This search targets a band gap of 1.532 eV, within 0.200 eV, among 14 crystals that contain aluminium. Each candidate is calculated separately with r2SCANh in VASP 6.6.1. All structures had been relaxed with PBE prior to these calculations. The table lists each candidate with its known mean atomic mass.

```
candidate,structure,mean atomic mass (u)
ScAl3N4,Cc,22.7
TaAlO4,P-4m2,45.3
AlBN2,P3m1,16.5
ScAlN2,P4/mmm,25.0
AlIn3SbP3,Amm2,73.3
AlGaIn2O6,R3,42.2
YScAlN3,P3m1,33.8
MgZnAl4O8,F-43m,23.3
AlGa2Sb3,P6_3mc,88.6
AlGa3O6,R3,33.2
LaScAlBiO6,R3,51.6
LaYAl2O6,P-3m1,37.8
ScAl3N4,Cm,22.7
AlIn3N4,Cmmm,53.4
```

Earlier results for crystals that contain aluminium show that a higher mean atomic mass mostly goes with a smaller band gap, which guides the choice of candidates.

For AlIn3SbP3, the first candidate, the band gap comes out as 1.021 eV.

The result falls short of the target. We turn to AlIn3N4, whose mean atomic mass is lower at 53.4 u, and obtain 1.374 eV.

No further candidates need to be examined, since this crystal meets the tolerance.